### Maximum zone-centre phonon frequency without LO shift of CdS (zinc blende) as a function of biaxial strain in the (110) plane

The target is a maximum zone-centre phonon frequency without LO shift of 231.12 cm⁻¹ for CdS (zinc blende), to within 0.50 cm⁻¹. The setting varied is biaxial strain in the (110) plane, and each run uses PBEsol in VASP 6.6.1. Of all possible settings, only -0.75, 0, +0.75 and +1.5 % are covered by calculations.

Starting at +0.75 % yields 232.47 cm⁻¹. The result exceeds the target. To find the direction, a second run follows at 0 % and yields 234.71 cm⁻¹. Drawing a straight line through the two latest results puts the target near +1.20 %. At +1.5 %, the nearest setting, the result is 229.93 cm⁻¹. The target of 231.12 cm⁻¹ lies between the results for the neighbouring settings +0.75 % and +1.5 %, but neither result is within the tolerance. The closest is +1.5 %, with 229.93 cm⁻¹. A straight line between the two results reaches the target at about +1.15 %.